We searched for the pressure at which the mean nearest-neighbour distance of MgAgAuSn (F-43m) equals 2.879 Å to within 0.002 Å. All runs used PBEsol as implemented in GPAW. Runs can be performed at 0, 1.5, 3 and 4.5 GPa, and at no other setting.

The initial run at 0 GPa resulted in 2.909 Å. So far the result is too high. It is known that pressure usually brings the atoms closer together. The search therefore moves to 1.5 GPa. There the value is 2.893 Å. From the last two runs, a linear estimate puts the target at about 2.8 GPa. The run at the nearest setting, 3 GPa, yielded 2.878 Å. This lies within the tolerance of the target value. No further runs are needed.